Calculations with PBEsol in VASP 6.6.1 are used to find the pressure at which the lattice parameter a of HfTiSn2O6 (I4mm) equals 5.58 Å to within 0.01 Å. Runs can only be made at the following settings: 0, 4, 8 and 12 GPa.

The initial calculation is made at 8 GPa and returns 5.52 Å. Status: the value is too low. It is known that pressure usually shortens the lattice parameters. Setting 0 GPa lies on the side this indicates, and its result is 5.58 Å. This is within tolerance of the target, and the search ends.